**Band gap among crystals that contain silicon**

Goal: among 14 crystals that contain silicon, find one with a band gap of 3.38 eV, within 0.30 eV. Band gap is calculated one candidate at a time with PBE+D4 in CP2K 2026.2. All structures were relaxed with PBEsol before these calculations. Available beforehand: mean atomic mass for every candidate.

```json
[
  {"candidate": "LaSi (Pnma)", "mean atomic mass (u)": 83.5},
  {"candidate": "SiO2 (rutile)", "mean atomic mass (u)": 20.0},
  {"candidate": "Ba2SiO4 (Pnma)", "mean atomic mass (u)": 52.4},
  {"candidate": "SiO2 (Pna2_1)", "mean atomic mass (u)": 20.0},
  {"candidate": "Zn2SiO4 (Pbam)", "mean atomic mass (u)": 31.8},
  {"candidate": "ZnSiO3 (Cm)", "mean atomic mass (u)": 28.3},
  {"candidate": "Si3N4 (Fd-3m)", "mean atomic mass (u)": 20.0},
  {"candidate": "Zn2SiO4 (spinel)", "mean atomic mass (u)": 31.8},
  {"candidate": "SiC (P3m1)", "mean atomic mass (u)": 20.0},
  {"candidate": "SiC (P6_3mc)", "mean atomic mass (u)": 20.0},
  {"candidate": "SiO2 (C222_1)", "mean atomic mass (u)": 20.0},
  {"candidate": "SrSi6N8 (Imm2)", "mean atomic mass (u)": 24.5},
  {"candidate": "Si2N2O (Cmc2_1)", "mean atomic mass (u)": 20.0},
  {"candidate": "CaSi2 (CdI2 type)", "mean atomic mass (u)": 32.1}
]
```

Among crystals that contain silicon, earlier results link a higher mean atomic mass to a smaller band gap in most cases. The search uses this to pick the next candidate. Zn2SiO4 (spinel) is run first and gives 2.59 eV. The result is below target, so SrSi6N8, with a lower mean atomic mass of 24.5 u, is next. It gives 3.23 eV. This crystal meets the target within tolerance. The search stops here.